Target: a density of states near the Fermi level of 1.52 states/eV per atom (tolerance 0.01 states/eV per atom) for PtRh (P4/mmm), adjusted through the biaxial strain in the (110) plane. Method: PBEsol+SOC, GPAW 26.7.0. All crystal structures were relaxed beforehand with PBEsol. The computed settings are restricted to -1.6, -0.8, 0, +0.8 and +1.6 %.

A first run was made at +0.8 %. It gives 1.60 states/eV per atom. Too high. With only one run, the direction is unknown, so -0.8 % was tried next. The result is 1.54 states/eV per atom. A straight line through the last two runs reaches the target at about -1.33 %. The nearest available setting is -1.6 %, which gives 1.52 states/eV per atom. With this result inside the tolerance, the search is complete. It required three runs.